We search for the shear strain between [100] and [010] that sets the minimum direct gap of GaAlSb2 (Cm) to 0.86 eV within 0.01 eV. Each run uses HSE06@PBE in GPAW 26.7.0. The crystal structures were relaxed beforehand with PBE. Calculations are available only at 0, +2.25, +4.5 and +6.75 %.

The first run, at 0 %, gives 1.09 eV. The first run used a setting at one end of the range and gave a value that is too high. Only settings on one side remain. The next run therefore uses +4.5 %, which gives 0.95 eV. Fitting a straight line to the last two points gives roughly +7.4 %. The nearest setting we can use is +6.75 %. It returns 0.85 eV. It matches 0.86 eV within the tolerance. The search ends after three runs.